**Matching a given bulk modulus among crystals of three elements**

Which of 10 crystals of three elements has a bulk modulus of 183 GPa, within 7 GPa? To answer this, the bulk modulus is computed for each candidate in turn, with PBEsol+U in VASP 6.6.1.

The candidates and their mean nearest-neighbour distances, taken from earlier calculations, are as follows.

```
candidate,structure,mean nearest-neighbour distance (Å)
CuAgSe,Cmcm,2.419
Zn2TeSe,P3m1,2.465
FePI,Pmn2_1,2.358
TiGeO4,Cmmm,1.927
TiSiO4,I-4m2,1.805
HgZnTe2,P-4m2,2.679
ScNiSb,half-Heusler,2.595
CrPbO3,cubic perovskite,2.084
FeAsI,Pmn2_1,2.427
PbTiO3,cubic perovskite,2.137
```

Among crystals of three elements, earlier calculations indicate that those with a larger mean nearest-neighbour distance generally have a lower bulk modulus, and the selection was made on this basis.

The search begins with TiSiO4, which gives 210 GPa. This result is too high, so a crystal with a larger mean nearest-neighbour distance is taken next: TiGeO4, with 1.927 Å. It gives 229 GPa. Contrary to the rule of thumb, TiGeO4 gives a value further from the target. The mean nearest-neighbour distance is therefore not the sole factor, and the search goes on. To lower the result, a candidate with a larger mean nearest-neighbour distance is selected: PbTiO3 (2.137 Å), giving 186 GPa. Its value lies within the tolerance, and it is thus the crystal sought.